This section follows a search through 9 crystals with the cubic perovskite structure that contain oxygen for a minimum direct gap of 3.5 eV, with a tolerance of 0.1 eV, where each candidate was calculated in turn with HSE06@PBE in GPAW. The geometries were taken from an earlier relaxation with r2SCAN. The candidates are listed below together with their mean atomic mass, known in advance.

| candidate | mean atomic mass (u) |
|---|---|
| KNbO3 | 36 |
| SnPbO3 | 75 |
| KTaO3 | 54 |
| LiNbO3 | 30 |
| PbZrO3 | 69 |
| BaZrO3 | 55 |
| NaNbO3 | 33 |
| HfPbO3 | 87 |
| BaSnO3 | 61 |

Earlier results for crystals with the cubic perovskite structure that contain oxygen show that those with a higher mean atomic mass mostly have a smaller minimum direct gap, and this guided the choice of candidates.

For SnPbO3, the first candidate, the calculated minimum direct gap is 4.2 eV. Being too high, the result leads to HfPbO3, a candidate with a higher mean atomic mass of 87 u. Its calculation gives 3.5 eV. After two runs, HfPbO3 is found to meet the target of 3.5 eV, with 3.5 eV.